# Minimum direct gap of crystals that contain sulfur: search for a target value

The search looks among 12 crystals that contain sulfur for one with a minimum direct gap of 2.862 eV, within 0.090 eV. Candidates are calculated one by one with SCAN in VASP 6.6.1. Before these calculations, all structures had been relaxed with LDA.

The candidates and their known mean atomic masses are:

| candidate | structure | mean atomic mass (u) |
|---|---|---|
| Zr3TiS8 | Pmm2 | 48.2 |
| YAgS2O8 | Amm2 | 32.4 |
| YAuS2O8 | Amm2 | 39.8 |
| Pb4Te2SeS | C2/m | 149.4 |
| Zn4SeS3 | P3m1 | 54.6 |
| MgZn2S3 | Cm | 41.9 |
| Ga2S3 | Imm2 | 47.1 |
| Cd4SeS3 | P3m1 | 78.1 |
| ZnS | P6_3mc | 48.7 |
| IrSbS | Pmn2_1 | 115.3 |
| YCuS2O8 | Amm2 | 28.7 |
| LiYS2O8 | Amm2 | 24.0 |

Earlier data on crystals that contain sulfur show that the minimum direct gap is mostly smaller where the mean atomic mass is higher. This holds for crystals that contain sulfur and directs the search.

A first calculation for Ga2S3 yields 2.006 eV.

The target lies above this value, so YCuS2O8, at a lower mean atomic mass of 28.7 u, is calculated next: 2.897 eV.

This is the crystal that was looked for, and the search ends.